# Picking out one of the crystals of space group Pm-3m by its longitudinal speed of sound

Here we search 10 crystals of space group Pm-3m for one whose longitudinal speed of sound comes to 3.21 km/s within 0.10 km/s. Calculations with PET-OMat-S in UPET are run for one candidate at a time. For each candidate, the mean nearest-neighbour distance is known from previous calculations. These values are collected here.

```
candidate  mean nearest-neighbour distance (Å)
Y4P3N                                   2.7590
Al4Te3S                                 2.8702
EuB6                                    1.8682
Ni3RuSi8                                2.3658
Hf3SiN4                                 2.2592
Ga3AlAs4                                2.6824
Al4AsP3                                 2.5691
Zr3VC4                                  2.2972
InFe3C                                  2.0850
CdSn3Te4                                3.1687
```

Earlier results for crystals of space group Pm-3m show that those with a larger mean nearest-neighbour distance mostly have a lower longitudinal speed of sound. We used this to guide our choice of candidates.

1. First we calculate Ni3RuSi8, which gives 6.48 km/s.
2. That lies above the target, so we move to CdSn3Te4, which has a larger mean nearest-neighbour distance of 3.1687 Å. The calculation gives 3.25 km/s.

So this is the crystal that was sought, and the search ends at this point.